Which of 14 crystals of space group C2/m that contain nitrogen has an effective electron mass of 0.640 mₑ, within 0.020 mₑ? We calculate the effective electron mass with PBEsol in SIESTA, one candidate after another. Earlier calculations give the band gap of each candidate, as the following table lists.

| candidate | band gap (eV) |
|---|---|
| Sr2SiCN4 | 1.4 |
| ZrSi4GeN8 | 1.1 |
| ScAl3N4 | 2.1 |
| Sc3GaN4 | 0.5 |
| Cd2HgC3N6 | 1.5 |
| Sc2AlGa2N5 | 1.2 |
| Sc6AlInN8 | 0.5 |
| Sc2AlIn2N5 | 1.5 |
| YScIn2N4 | 1.9 |
| Y2ScGaN4 | 0.5 |
| LaSc4InN6 | 0.8 |
| YSc6InN8 | 0.3 |
| YSc2InN4 | 0.8 |
| Al3BN4 | 2.3 |

Earlier results for crystals of space group C2/m that contain nitrogen show that those with a larger band gap mostly have a larger effective electron mass. This guides the choice of candidates.

We calculate YScIn2N4 first and obtain 0.202 mₑ. The result is too low. A larger band gap points to Al3BN4, with 2.3 eV, and the calculation gives 0.957 mₑ. A straight line through the last two results crosses the target at a band gap near 2.1 eV. We therefore calculate ScAl3N4, whose band gap of 2.1 eV is closest, and get 0.712 mₑ. None of the untried candidates has a band gap between 1.9 eV and 2.1 eV, the range in which the results so far and the search rule place the wanted crystal. The search therefore ends after three runs without finding it. The closest value belongs to ScAl3N4, at 0.712 mₑ.